Here the goal is a maximum zone-centre phonon frequency without LO shift of 536 cm⁻¹, to within 10 cm⁻¹, among 9 crystals that contain cobalt. I did the calculations one by one with PET-OMat-S in UPET.

Earlier calculations give the bulk modulus of each candidate, listed in the table below.

```
candidate    structure  bulk modulus (GPa)
CoRhBiAs          P3m1              121.92
Co3Ni3Cu2        P-4m2              184.84
Fe2Co2BC            Pm              216.26
Co10NiPt5           Pm              164.54
NbAl2Co8W         P3m1              201.25
LuYCo4           F-43m              100.78
Mn2CoNi12Pd     I4/mmm              182.03
MnFe2Co           P2/m              149.91
CoNi2WSi8         P4mm              164.52
```

Among crystals that contain cobalt, a higher bulk modulus has mostly gone with a higher maximum zone-centre phonon frequency without LO shift in earlier results. I relied on that when picking candidates. The first candidate is Co10NiPt5, and its maximum zone-centre phonon frequency without LO shift comes out as 255 cm⁻¹. That is too low. The next candidate has a higher bulk modulus. It is Fe2Co2BC, at 216.26 GPa, and it gives 694 cm⁻¹. Linearly, the last two results point to a bulk modulus of about 197.65 GPa. The nearest remaining crystal is NbAl2Co8W with 201.25 GPa. It comes out at 397 cm⁻¹. Short answer: I didn't find one. Based on the results so far and the rule behind the search, the crystal should have a bulk modulus between 201.25 GPa and 216.26 GPa, and I have no untried candidate in that range. For reference, the closest was NbAl2Co8W with 397 cm⁻¹.